A search is made among 10 crystals of three elements for a refractive index of 2.2, within 0.1. One candidate at a time is calculated, with r2SCAN in the unnamed plane-wave code. Prior to these calculations, all structures had been relaxed with PBEsol. Earlier calculations give the following values of minimum direct gap for the candidates.

| candidate | minimum direct gap (eV) |
|---|---|
| MgZnS2 (P-4m2) | 3.273 |
| Hf3Si3N8 (P-6) | 2.812 |
| TaCu3S4 (P-43m) | 2.530 |
| MgZnO2 (P-4m2) | 2.509 |
| Bi4SeS5 (P2_1/m) | 1.376 |
| AgGaS2 (I-42d) | 1.508 |
| InBiS3 (R3c) | 1.731 |
| GaAlP2 (Pmc2_1) | 1.926 |
| Ca2ClF3 (R3m) | 6.713 |
| Ca2VN3 (C2/c) | 2.130 |

Earlier results for crystals of three elements show that those with a larger minimum direct gap mostly have a lower refractive index. This was used to guide the choice.

A first calculation, for GaAlP2, gives 2.9. Since the last value exceeds the target, a candidate with a larger minimum direct gap is chosen. Hf3Si3N8 (2.812 eV) gives 2.3. With this, a crystal matching the target of 2.2 is identified. The search ends here.